## Search over biaxial strain in the (0001) plane for a target mean nearest-neighbour distance in SiC (R3m)

Calculations with PET-OMat-S in UPET 0.3.1 serve to locate the biaxial strain in the (0001) plane at which SiC (R3m) reaches a mean nearest-neighbour distance of 1.8731 Å, within 0.0010 Å. Only the settings -1.5, -0.75, 0, +0.75 and +1.5 % were available for the runs.

At 0 %, the first run yields 1.8944 Å. So far the result is too high, and because stretching a crystal usually moves its atoms apart, the search moves to −0.75 %. There the calculation gives 1.8836 Å. Linear estimation from the last two runs gives about −1.48 %. At −1.5 %, the closest setting available, the result is 1.8730 Å. That result lies close enough to 1.8731 Å, so no further run is needed.